For W7Mo (P-4m2), find the strain along [001] under uniaxial stress at which the transverse strain comes to -0.250 % within 0.030 %. Each run is a calculation with PBE in VASP 6.6.1. Only the following settings are available: -1.6, -0.8, +0.8 and +1.6 %.

Starting at -0.8 %, the result is 0.163 %. Next step: +0.8 %, chosen because the value is too high and a crystal that is stretched in one direction usually shrinks across it. This run gives -0.157 %. A straight line through the last two runs reaches the target at about +1.27 %. The nearest available setting is +1.6 %, which gives -0.308 %. The target of -0.250 % lies between the results for +0.8 % and +1.6 %, which are neighbouring settings, but neither result is within the tolerance. The closest is +1.6 %, with -0.308 %. A straight line between the two results reaches the target at about +1.29 %.